At which share of Sc replaced by Li does the volume per atom of Sc (fcc) come to 23.5 Å³, within 0.2 Å³? This is answered by PET-OMat-S calculations carried out in UPET. Results can be obtained at 0, 25, 50, 75 and 100 % and at no intermediate or additional settings.

The first run, at 50 %, gives 22.0 Å³. This is too low, and the direction is not yet known, so a second run is made at 100 %. It gives 20.1 Å³.

From a straight line through the last two results, the target is expected at about 11 %. The run at 0 %, the nearest possible, gives 24.7 Å³. A straight line through the last two runs reaches the target at about 26 %. The nearest available setting is 25 %, which gives 23.4 Å³. This is within the tolerance, and the search ends.